Which of 13 crystals of 5 elements has a Debye temperature of 374 K, within 20 K? We answer this by calculating the Debye temperature of one candidate after another with PET-MAD-S 1.6 in UPET 0.3.1.

The following table lists the mean nearest-neighbour distance of the candidates, taken from earlier calculations.

\begin{tabular}{lrr}
\hline
candidate & structure & mean nearest-neighbour distance (Å) \\
\hline
Mg3Zn6Cd3Se4S8 & Cm & 2.4042 \\
NaSc2AgTe2Se2 & P4/mmm & 2.8805 \\
Al2GaIn2B3P8 & Pm & 2.1752 \\
NaLiVBiO6 & R3 & 1.9357 \\
Al3Ga2InPN5 & Cm & 1.9680 \\
MgZnCd2TeS3 & Pm & 2.4562 \\
Cu2HgSiTe3Se & Cc & 2.4958 \\
Zn2Si2SbAsP2 & P1 & 2.3444 \\
Al7Ga2InSb6As4 & Pm & 2.5710 \\
Zn3CdTeSe2S & Pmm2 & 2.4451 \\
MgZn3Si2Sn2N8 & C2 & 1.8703 \\
Zn2Sn2SbAsP2 & P1 & 2.4619 \\
Cu3AgHg2Sn2Te8 & C2 & 2.6536 \\
\hline
\end{tabular}

For crystals of 5 elements, earlier results indicate that the Debye temperature is mostly lower where the mean nearest-neighbour distance is larger. This trend guides the search.

1. As the first candidate, Al7Ga2InSb6As4 has a Debye temperature of 288 K.
2. Since the result falls short of the target, the next candidate has a smaller mean nearest-neighbour distance. This is Mg3Zn6Cd3Se4S8 (2.4042 Å), which gives 273 K.
3. With Mg3Zn6Cd3Se4S8, the result departs further from the target, contrary to expectation. Factors other than the mean nearest-neighbour distance therefore matter, and we continue. Being below the target, the result calls for a smaller mean nearest-neighbour distance. The next candidate, Al2GaIn2B3P8 at 2.1752 Å, gives 515 K.
4. Drawing a straight line through the last two points gives a mean nearest-neighbour distance of about 2.3086 Å for the target. Zn2Si2SbAsP2, with 2.3444 Å, is the nearest of those left and gives 383 K.

This crystal meets the target, and no further candidates are examined.